**Choosing the strain along [100] under uniaxial stress that gives VWO4 (Cmmm) a wanted transverse strain**

The task is to find the strain along [100] under uniaxial stress that gives VWO4 (Cmmm) a transverse strain of 0.7 %. The result may differ from the target by 0.1 %. Each run uses WC in SIESTA. The available settings are limited to -2.4, -1.2, +1.2 and +2.4 %.

We begin with a run at +2.4 %. This gives -0.6 %.
The last value was too low. It is known that a crystal that is stretched in one direction usually shrinks across it. We therefore try +1.2 %. With this setting the result is -0.3 %.
The last two runs define a straight line. That line meets the target at about -2.8 %. The next run is at the nearest available setting, -2.4 %, and gives 0.7 %.
This is within the tolerance of the target. The search stops here.